The question here is at which biaxial strain in the (001) plane the volume per atom of ZnS (zinc blende) reaches 19.98 Å³, within 0.04 Å³. Calculations with Stillinger-Weber in LAMMPS are used to answer it. Calculations are available only at the following settings: -3, -1.5, 0, +1.5 and +3 %.

Starting at -1.5 %, the result is 19.54 Å³. With the result too low, we can rely on a simple physical fact: stretching a crystal usually gives it more volume. The setting that this suggests next is 0 %, and it gives 19.75 Å³. A linear estimate from the last two points puts the target near +1.6 %, so we run at +1.5 %, the closest setting, and obtain 19.97 Å³. This is close enough to 19.98 Å³ to end the search, which took three runs in total.

It is useful to see these runs side by side, so the table below repeats each of them in the order in which it was made.

```
strain (%)  volume per atom (Å³)
-1.5                       19.54
0                          19.75
1.5                        19.97
```